Among 12 films that contain silicon, a crystal with an ionisation energy of 8.227 eV, within 0.200 eV, is sought. Candidates are calculated one after the other with HSE06 in VASP. The structures used here had been relaxed beforehand with PBEsol. For each candidate, the band gap has been determined in earlier calculations. These values are collected in the table below.

| candidate | crystal structure | film | band gap (eV) |
|---|---|---|---|
| Si2N2O(010) | Cmc2_1 | 5.5 Å | 4.049 |
| SiGe4Sn(010) | Imm2 | 8.2 Å, H-capped | 1.509 |
| ZrSiC2(11-20) | R3m | 4.9 Å | 0.456 |
| SiSn(100) | Imm2 | 8.4 Å, H-capped | 1.728 |
| Mg6SiSn2(001) | Immm | 21.0 Å | 0.472 |
| SiSnC(11-20) | P3m1 | 3.6 Å | 1.767 |
| Si5Ge(100) | Imm2 | 5.8 Å, H-capped | 2.224 |
| LaTaSi2O8(100) | I-4m2 | 6.9 Å | 4.733 |
| SiGe2F(001) | – | 10 Å, H-capped, F at the surface | 1.399 |
| Si3GeSn2(100) | Imm2 | 8.2 Å, H-capped | 1.567 |
| SiGeO4(010) | Cmmm | 12.3 Å | 3.942 |
| Si2P2S(010) | Cmc2_1 | 12.5 Å | 1.940 |

Among films that contain silicon, a larger band gap has mostly been found together with a higher ionisation energy in earlier results. The choice of the next candidate is guided by this. A first calculation was made for Si5Ge(100), giving 5.270 eV. Since the result was too low, LaTaSi2O8(100) was chosen next for its larger band gap of 4.733 eV. A value of 8.336 eV was obtained. This crystal is therefore taken to be the one sought, and the search is concluded after two runs.